## Dependence of the lattice parameter a of AlNi3 (Fm-3m) on the pressure

For AlNi3 (Fm-3m), the pressure is varied until the calculated lattice parameter a equals 5.5229 Å within 0.0050 Å. All runs use WC in SIESTA 5.4.2. Calculations are available only at the settings 0, 3, 6 and 12 GPa.

At 6 GPa, the first calculation yields 5.5639 Å.

The value so far is too high. Since pressure usually shortens the lattice parameters, the next run used 12 GPa, which gave 5.5208 Å.

This meets the target of 5.5229 Å within the tolerance, and the search concludes after two runs.

Interpolation between the runs suggests that 5.5229 Å is reached precisely at about 11.71 GPa.